### Search over pressure for a target volume per atom of InSb3Se2O4 (Amm2)

The question addressed is at which pressure the volume per atom of InSb3Se2O4 (Amm2) reaches 16.45 Å³, within 0.10 Å³. This is answered by PET-OMat-S calculations in UPET. Runs are possible at 0, 4, 8 and 16 GPa and at no other settings.

A first run was made at 8 GPa, giving 15.75 Å³. The result so far is too low. Given that pressure lowers the volume per atom, the appropriate next setting is 0 GPa, and the value obtained with it is 17.33 Å³. The linear estimate based on the last two runs is about 4.5 GPa. Since 4 GPa is the nearest available setting, it was chosen, giving 16.40 Å³. This agrees with the target of 16.45 Å³ within the tolerance. The search is therefore completed, after three runs.